Question: at which share of Si replaced by Ga does Si2N2O (Cmc2_1) reach a lattice parameter a of 9.0165 Å, to within 0.0100 Å? The answer comes from PBEsol calculations run in VASP. Keep in mind that results exist only at 0, 8.33, 12.5 and 25 %.

The first run, at 25 %, gives 9.1465 Å. An extreme setting was tried first. The value there is too high. Only one direction is left open. Setting 8.33 % is run next. It yields 9.0146 Å. That result is within the tolerance, which ends the search. For exactly 9.0165 Å, interpolation between the runs suggests about 8.57 %.